The question addressed here is which of 11 crystals that contain selenium has a transverse speed of sound of 3.482 km/s, within 0.090 km/s. The transverse speed of sound is calculated with PBE+D3(BJ) in the unnamed code for one candidate at a time. The table below lists the candidates together with their mean atomic mass, which is already known.

| candidate | mean atomic mass (u) |
|---|---|
| FeSe2 (Pa-3) | 71 |
| HgSe (wurtzite) | 140 |
| RuSe2 (Pa-3) | 86 |
| CdSe (rock salt) | 96 |
| CdSe (wurtzite) | 96 |
| PtTeSe (P3m1) | 134 |
| NaBiSe2 (R-3m) | 97 |
| PtSe2 (Pa-3) | 118 |
| TaSe2 (Pa-3) | 113 |
| FeSe2 (Pnnm) | 71 |
| TeSe3 (P3_121) | 91 |

Among crystals that contain selenium, a higher mean atomic mass has mostly gone together with a lower transverse speed of sound in earlier results, which provides a guide for the search.

The first candidate is HgSe, and its transverse speed of sound is calculated to be 1.231 km/s. With the value too low, the next choice is RuSe2, which has a lower mean atomic mass of 86 u and gives 3.495 km/s. This crystal is therefore the one that was sought, and the search ends here.